Selecting among crystals of space group P-1 that contain fluorine by effective electron mass

Which of 9 crystals of space group P-1 that contain fluorine has an effective electron mass of 3.348 mₑ, within 0.100 mₑ? To answer this, the effective electron mass is calculated for one candidate at a time with HSE06+D3 in VASP. The table below gives the minimum direct gap of each candidate, taken from earlier calculations.

| candidate | minimum direct gap (eV) |
|---|---|
| PH2C8SF3 | 2.49 |
| H2SeC10O2F4 | 4.12 |
| PH2C8OF3 | 2.34 |
| PH2SeC8F3 | 2.27 |
| TeH2C10O2F4 | 3.71 |
| PTeH2C8F3 | 1.80 |
| H2C10SO2F4 | 4.26 |
| SiH22C16Br6N2F2 | 3.64 |
| SnH22C16Br6N2F2 | 3.36 |

The choice is guided by earlier results for crystals of space group P-1 that contain fluorine: within that group, those with a larger minimum direct gap mostly show a smaller effective electron mass. The first candidate is SiH22C16Br6N2F2, with an effective electron mass of 2.023 mₑ. The value is too low. A crystal with a smaller minimum direct gap is taken next, PH2C8OF3 (2.34 eV), and gives 3.359 mₑ. Being within the tolerance, this crystal satisfies the search, and no further candidates are examined.